The target is a minimum direct gap of 2.558 eV, with a tolerance of 0.100 eV, and the candidates are 15 films with (100) faces. Their minimum direct gap is calculated one by one with PBEsol in the unnamed code. Earlier calculations provide the mean nearest-neighbour distance of each candidate, and the table below summarises them.

| candidate | crystal structure | film | mean nearest-neighbour distance (Å) |
|---|---|---|---|
| WO3(100) | P4/ncc | 5.2 Å | 1.7602 |
| TiO2(100) | Pbcn | 6.8 Å | 1.8328 |
| ZnCd4Te4Se(100) | I-4m2 | 9.0 Å | 2.6694 |
| LaScO3(100) | Pnma | 11.5 Å | 2.1108 |
| Ag2HgGeSe4(100) | I-42m | 14.7 Å | 2.4530 |
| AlIn2SbP2(100) | Imm2 | 8.4 Å | 2.4914 |
| GaInO3(100) | C2/m | 6.4 Å | 1.9130 |
| Ba2SnPbO6(100) | I4/m | 11.8 Å | 2.1652 |
| Al2CuAgTe4(100) | I-42m | 6.1 Å | 2.5253 |
| KAgSb2S4(100) | C2 | 17.1 Å | 2.5140 |
| Si5Ge4C(100) | Imm2 | 3.7 Å | 2.1356 |
| SrHfO3(100) | Pnma | 5.8 Å | 2.0697 |
| La5As4P(100) | Immm | 4.3 Å | 2.8105 |
| Al2In2S5O(100) | C2 | 9.1 Å | 2.1943 |
| In3AsP2(100) | Imm2 | 6.3 Å | 2.5468 |

Earlier results suggest a useful rule for films with (100) faces: where the mean nearest-neighbour distance is larger, the minimum direct gap is mostly smaller. The search followed this rule in choosing candidates.

Starting with ZnCd4Te4Se(100), the calculated minimum direct gap is 1.347 eV. This is too low, so a crystal with a smaller mean nearest-neighbour distance is tried next: Al2In2S5O(100), whose mean nearest-neighbour distance is 2.1943 Å. It gives 0.945 eV. For Al2In2S5O(100), the value moved away from the target rather than towards it. The mean nearest-neighbour distance therefore does not determine the outcome on its own, and the search goes on. Since the result lies below the target, the next candidate should have a smaller mean nearest-neighbour distance. This is WO3(100), with 1.7602 Å, and its calculation gives 2.779 eV. By a linear estimate from the last two runs, the target lies at a mean nearest-neighbour distance of about 1.8125 Å. The calculation for the nearest remaining candidate, TiO2(100) with 1.8328 Å, gives 2.581 eV. This crystal is therefore the one that was sought, found after four runs.